Targeting a given formation energy within crystals of space group P2_1/c

Calculations with r2SCAN in VASP 6.6.1 were performed for one candidate at a time, to identify which of 9 crystals of space group P2_1/c has a formation energy of −0.853 eV/atom within 0.100 eV/atom. Earlier calculations give the following values of the volume per atom for the candidates.

| candidate | volume per atom (Å³) |
|---|---|
| ZrGeO4 | 11.02 |
| HfSiO4 | 9.90 |
| RuSb4 | 25.43 |
| HfSnO4 | 12.30 |
| HfGeO4 | 10.82 |
| NaSb | 29.74 |
| SrVAs2 | 27.49 |
| LuScAl2Se6 | 23.33 |
| NaTeHO4 | 13.40 |

Within crystals of space group P2_1/c, earlier results link a larger volume per atom to a higher formation energy in most cases. The candidates were chosen on this basis.

1. Starting with HfGeO4, the formation energy comes out as −2.805 eV/atom.
2. The value lies below the target. LuScAl2Se6, whose volume per atom is larger at 23.33 Å³, was calculated next and gives −1.341 eV/atom.
3. Connecting the last two results by a straight line gives a volume per atom of about 27.50 Å³ for the target. The next candidate, SrVAs2 (27.49 Å³), gives −0.806 eV/atom.

The result matches the target of −0.853 eV/atom within the tolerance, so this is the crystal sought.